# The band gap across crystals that contain tin: finding a match

We search 12 crystals that contain tin for a band gap of 3.646 eV, allowing a deviation of 0.070 eV. The calculations, one candidate at a time, use HSE06@PBE in GPAW 26.7.0. Before these calculations, all structures were relaxed with a different method, r2SCAN. The mean atomic mass of every candidate is known in advance and is given in the following table.

```
candidate  structure  mean atomic mass (u)
CdSnTeSe        Ima2                 109.4
SnO2          I4/mmm                  50.2
ZrGeSn2O8       Cmm2                  44.1
Si4GeSnN8         Pm                  29.7
SnS2           I-42d                  60.9
Ge2SnS6           C2                  50.7
BaSn2PbO6       Pmm2                  67.8
SiGe2SnO8       Cmmm                  35.0
SnBr2         rutile                  92.8
GeSnC2            Cm                  53.8
GeSnO4         I-4m2                  42.6
SiGe2SnO8       Imm2                  35.0
```

The choice of candidates is guided by earlier results for crystals that contain tin, in which a higher mean atomic mass mostly comes with a smaller band gap. The first candidate is SnS2, and the calculation gives 2.904 eV. Too low. A crystal with a lower mean atomic mass should bring us closer, so we try ZrGeSn2O8 with 44.1 u, which gives 3.649 eV. With this result the search is over, because this crystal is the one being sought.